## The biaxial strain in the (001) plane at which TiSiO4 (Cmmm) reaches a target effective hole mass

The aim is to find the biaxial strain in the (001) plane that gives TiSiO4 (Cmmm) an effective hole mass of 1.79 mₑ, to within 0.01 mₑ. We run calculations with PBE in ABINIT to find it. Only the following settings are possible for the runs: -1, -0.5, 0, +0.5 and +1 %.

We start at 0 %. The result is 1.91 mₑ. This is too high. One run does not show which way to go. So we make a second run at +1 %. It gives 2.12 mₑ.

The last two runs give a linear estimate of about −0.57 %. The nearest available setting is −0.5 %. It gives 1.82 mₑ. The result moved toward the target but fell short. We take a further step, to −1 %, and get 1.75 mₑ. The settings −1 % and −0.5 % are neighbours. The target of 1.79 mₑ lies between their results. Neither result is within the tolerance. The closest one is −0.5 %, with 1.82 mₑ. A straight line between the two results reaches the target at about −0.71 %.